This entry seeks, among 9 crystals of space group Fm-3m, one with a density of 9.46 g/cm³, within 0.30 g/cm³. The density is calculated for one candidate at a time with PBE in the unnamed code.

Each candidate's mean atomic mass, known beforehand, is given in the following table.

\begin{tabular}{lr}
\hline
candidate & mean atomic mass (u) \\
\hline
AlFe6SbN2 & 51.2 \\
ScCd2SbO6 & 48.8 \\
Cs2PtCl6 & 74.8 \\
GaSn3 & 106.5 \\
K3MoCl6 & 42.6 \\
RuMo3 & 97.2 \\
ScPb2SbO6 & 67.7 \\
NiCu6Pt & 79.4 \\
Ni3Sn & 73.7 \\
\hline
\end{tabular}

Within crystals of space group Fm-3m, earlier results link a higher mean atomic mass to a higher density in most cases, which guides the choice of candidates.

Starting with ScCd2SbO6 gives 6.25 g/cm³.

Since the result falls short of the target, Ni3Sn follows, its mean atomic mass being higher at 73.7 u. The result is 9.35 g/cm³.

The search ends here, since this crystal meets the target of 9.46 g/cm³.